# Target surface energy for HfSi2 (Cmcm): search over thickness of a film with (110) faces

Calculations with PBE in the unnamed code are used to determine the thickness of a film with (110) faces at which the surface energy of HfSi2 (Cmcm) equals 1.834 J/m², within 0.005 J/m². Calculations are available only at the following settings: 3.6, 7.1, 10.7 and 14.3 Å.

At 14.3 Å, the first run yields 1.819 J/m². The first run used the extreme setting at one end of the available range, and its value was already too low. Only settings on one side of it could therefore raise the value, and the next run used 10.7 Å, which gave 1.834 J/m². This is within the tolerance, and the search was stopped after two runs.